# Adjusting biaxial strain in the (100) plane to reach a set mean nearest-neighbour distance for HfSnTe2Se2 (Pm)

For HfSnTe2Se2 (Pm), the biaxial strain in the (100) plane giving a mean nearest-neighbour distance of 2.7744 Å within 0.0020 Å is sought by calculation (rev-vdW-DF2, VASP). Settings that can be run are limited to -2.4, -1.2, 0, +1.2 and +2.4 %.

The first calculation, at 0 %, yields 2.7523 Å. So far the value is too low. The next run uses +2.4 %, chosen because stretching a crystal usually moves its atoms apart. It gives 2.7732 Å. The target was 2.7744 Å, and this result is within tolerance. Done.